Here we search for the biaxial strain in its plane that brings the band gap of In2SeS (single layer) to 1.991 eV, to within 0.040 eV. Each trial is a calculation with HSE03 in VASP. For these calculations we started from crystal structures that had been relaxed with PBE. Only -2, -1, 0, +1 and +2 % are available as settings for the runs, and any answer must be chosen from among them.

A first run at 0 % gives us 2.190 eV. So far the result is too high. With only one point we do not know which way the setting should move, so a second run at +2 % follows, giving 1.834 eV. From a linear estimate based on the latest two runs, the target should be reached at about +1.1 %. We choose +1 % as the nearest setting and obtain 2.010 eV. That result is close enough to the target, 1.991 eV, and the search ends after three runs.